**Search for a given minimum direct gap among crystals of space group R3m**

The question was which of 11 crystals of space group R3m had a minimum direct gap of 1.15 eV, within 0.06 eV. The minimum direct gap was calculated for one candidate at a time with LDA in VASP. The calculations used structures previously relaxed with PBEsol. The following table gives the known mean atomic mass of each candidate.

| candidate | mean atomic mass (u) |
|---|---|
| SnPb3Te2Se2 | 144 |
| Ti2Pt2SiGe | 98 |
| Ga3AlAs4 | 67 |
| Si4SnC5 | 29 |
| SiC | 20 |
| ZrSiC2 | 36 |
| HfSi4C5 | 35 |
| ZnS | 49 |
| ZnCdSeS | 72 |
| LiCd5O3F5 | 51 |
| HfSiC2 | 58 |

Among crystals of space group R3m, a higher mean atomic mass had mostly gone with a smaller minimum direct gap in earlier results. The choice was guided by this.

For the first candidate, ZnS, the result was 2.03 eV. To bring the value down, Ti2Pt2SiGe was calculated next, its mean atomic mass being 98 u and thus higher. The result was 1.15 eV. The crystal therefore met the requirement, and the search stopped here.